# Selecting from films with (001) faces by electron affinity

Calculations with AM05 in SIESTA are used to find which of 11 films with (001) faces has an electron affinity of 2.0 eV to within 0.1 eV, treating one candidate at a time.

The table below lists the mean nearest-neighbour distance of each candidate, as obtained in earlier calculations.

| candidate | crystal structure | film | mean nearest-neighbour distance (Å) |
|---|---|---|---|
| ZnP2(001) | – | 14 Å, P at the surface | 2.233 |
| PbF2(001) | Pnma | 7.8 Å | 2.401 |
| MgS(001) | rock salt | 7.8 Å | 2.559 |
| Zn3SbP5(001) | – | 14 Å, Sb at the surface | 2.265 |
| NaBr(001) | rock salt | 11.9 Å | 2.978 |
| Zn3AsP5(001) | – | 14 Å, As at the surface | 2.248 |
| RbReO4(001) | I4_1/a | 16.2 Å | 1.948 |
| AgAsO2(001) | C2 | 12.6 Å | 1.925 |
| YNbO4(001) | P2/c | 5.3 Å | 1.925 |
| Ta2ZnO6(001) | P4_2/mnm | 13.7 Å | 1.916 |
| ZrHfO4(001) | P2_1 | 10.5 Å | 2.021 |

The choice of the next candidate is guided by earlier results for films with (001) faces, in which a larger mean nearest-neighbour distance is mostly accompanied by a smaller electron affinity.

The first calculation concerns Zn3SbP5(001). Its electron affinity comes out at 2.8 eV. Because the result lies above the target, the choice falls on a crystal with a larger mean nearest-neighbour distance, namely PbF2(001) (2.401 Å). The calculated value is 2.0 eV. This crystal is therefore the one sought, and the search ends here.